**Picking out one of the crystals of space group P6_3mc with a given bulk modulus**

Here there are 9 crystals of space group P6_3mc, and the goal is the one whose bulk modulus comes to 93.34 GPa, within 4.00 GPa. Each candidate is calculated separately with GFN1-xTB, using tblite. The earlier calculations give us the volume per atom of every candidate, as the table shows:

| candidate | volume per atom (Å³) |
|---|---|
| Al3As2P | 21.500 |
| Ga2InAs3 | 24.506 |
| In3As2P | 27.523 |
| In3AsP2 | 27.067 |
| Ge3C | 18.578 |
| B4P3N | 10.297 |
| SiGe | 23.140 |
| GeC | 12.423 |
| SiSn | 27.537 |

We lean on earlier results for crystals of space group P6_3mc here, which show that those with a larger volume per atom mostly have a lower bulk modulus. Beginning with In3As2P, we get a bulk modulus of 57.85 GPa. Since that is too low, SiGe, with a smaller volume per atom of 23.140 Å³, is next. Result: 76.86 GPa. Drawing a straight line through the last two points, the target should sit near a volume per atom of 19.340 Å³. The closest remaining candidate is Ge3C, at 18.578 Å³, which gives 93.30 GPa. So the search stops here, since this crystal is the one we were after, found after three runs.